This section describes a search for the strain along [010] under uniaxial stress at which the calculated minimum direct gap of SiGe2SnO8 (Cmmm) equals 1.781 eV within 0.007 eV. All runs used LDA as implemented in GPAW. All calculations used structures that had been relaxed beforehand with r2SCAN. Runs are available at -1.6, -0.8, 0, +0.8 and +1.6 % and at no other settings.

The initial setting of 0 % results in 1.816 eV. This is too high, and since a single run does not indicate which direction to take, a second run was performed at −0.8 %. It gives 1.849 eV.

A straight line through the last two runs reaches the target at about +0.85 %. The nearest available setting is +0.8 %, which gives 1.782 eV. With the target of 1.781 eV now matched within the tolerance, the search ends after three runs.